Task: pick out, from 12 crystals that contain sulfur, one with a minimum direct gap of 2.20 eV (within 0.06 eV). The minimum direct gap comes from PBE+D3(BJ) runs in Quantum ESPRESSO, one crystal per run. Below is the volume per atom for each candidate. These values come from earlier calculations.

\begin{tabular}{lr}
\hline
candidate & volume per atom (Å³) \\
\hline
InSbS3 (C2/m) & 25.08 \\
MgCdS2 (P3m1) & 23.62 \\
CdZnS2 (R3m) & 22.06 \\
GaIn3Se2S2 (P3m1) & 26.32 \\
Bi2S2O (P4/nmm) & 21.57 \\
Zn6SeS5 (P3m1) & 19.89 \\
In2S3 (P-3m1) & 22.43 \\
In4TeSeS2 (R3m) & 28.92 \\
GaIn3S4 (Cm) & 25.03 \\
GaIn3Se3S (P3m1) & 27.28 \\
CdS (zinc blende) & 25.17 \\
ZnS (zinc blende) & 19.35 \\
\hline
\end{tabular}

Among crystals that contain sulfur, a larger volume per atom mostly goes with a smaller minimum direct gap. We use this to choose the next candidate.

In2S3 comes first. Its minimum direct gap is 1.10 eV. Too low. The next candidate should have a smaller volume per atom. We take ZnS (19.35 Å³), which gives 2.19 eV. This crystal meets the target of 2.20 eV. The search is complete.